Searching crystals of the NiAs type that contain gold for a given volume per atom

The candidates are 9 crystals of the NiAs type that contain gold. The goal is a volume per atom of 17.963 Å³, within 0.200 Å³. Each candidate is calculated separately with PBEsol in VASP 6.6.1. The mean atomic mass of every candidate is already known and is listed below.

\begin{tabular}{lr}
\hline
candidate & mean atomic mass (u) \\
\hline
AgAu & 152.42 \\
LiAu & 101.95 \\
AuPd & 151.69 \\
AuHg & 198.78 \\
MgAu & 110.64 \\
ZnAu & 131.18 \\
CuAu & 130.26 \\
AuSn & 157.84 \\
CdAu & 154.69 \\
\hline
\end{tabular}

Among crystals of the NiAs type that contain gold, a higher mean atomic mass mostly goes with a larger volume per atom. The search uses this to choose the next candidate.

The search begins with AgAu, which gives a volume per atom of 20.055 Å³. The target is lower than this result. The next choice is CuAu, whose mean atomic mass is lower, at 130.26 u. It gives 16.717 Å³. A linear estimate from the last two results points to a mean atomic mass of about 138.53 u. The closest remaining candidate is ZnAu, with 131.18 u. Its result is 18.070 Å³. The target of 17.963 Å³ is met by this crystal. The search stops after three runs.